Among silicon-doped crystals, a crystal with a given maximum gap near the Fermi level

One at a time, 12 silicon-doped crystals are calculated with PBEsol in VASP until one shows a maximum gap near the Fermi level of 1.265 eV, within 0.090 eV.

Listed below is the distance to the site's neighbours of each candidate, taken from earlier calculations.

| candidate | crystal structure | defect | mean distance to neighbours (Å) |
|---|---|---|---|
| Ga2AsP | P-4m2 | Si-doped, cell of 32 atoms | 2.3789 |
| ScGaCu2O4 | P-3m1 | Si-doped, cell of 32 atoms | 1.8587 |
| Ga5InP6 | Pmm2 | Si-doped, cell of 24 atoms | 2.2813 |
| Al2GaP3 | Imm2 | Si-doped, cell of 30 atoms | 2.4001 |
| ScGaN2 | P3m1 | Si-doped, cell of 36 atoms | 1.8029 |
| NaNO3 | R-3c | Si-doped, cell of 30 atoms | 1.5746 |
| ZnN2O6 | Pa-3 | Si-doped, cell of 36 atoms | 1.5685 |
| GaAl3N4 | P3m1 | Si-doped, cell of 32 atoms | 1.7732 |
| B6AsP5 | Cm | Si-doped, cell of 36 atoms | 2.0145 |
| Al2Ga3As2P3 | R3m | Si-doped, cell of 30 atoms | 2.3748 |
| AlGa5Sb6 | P3m1 | Si-doped, cell of 36 atoms | 2.4194 |
| GeSnO4 | Cmmm | Si-doped, cell of 24 atoms | 1.8367 |

Earlier results for silicon-doped crystals show that those with a larger distance to the site's neighbours mostly have a smaller maximum gap near the Fermi level, which guides the choice among these candidates.

1. The search starts with Si-doped Ga2AsP, which gives 0.983 eV.
2. That is too low, so a crystal with a smaller distance to the site's neighbours comes next: Si-doped Al2Ga3As2P3, whose distance to the site's neighbours is 2.3748 Å. It gives 1.245 eV.

The crystal thus meets the target within the tolerance, and the search ended.